## Which strain along a shortest lattice vector under uniaxial stress brings the band gap of Pb2SeS (single layer) to a set value?

We look for the strain along a shortest lattice vector under uniaxial stress that brings the band gap of Pb2SeS (single layer) to 1.133 eV, with a tolerance of 0.020 eV. Each run uses PBEsol in GPAW 26.7.0. You can run the calculation only at 0, +1, +2 and +4 %.

The first run, at 0 %, gives 1.234 eV. The first value is too high, and the setting behind it already lies at the edge of the range. The remaining candidates all lie on one side, and +1 % comes next. It yields 1.131 eV. This lies within the tolerance, so the search stops.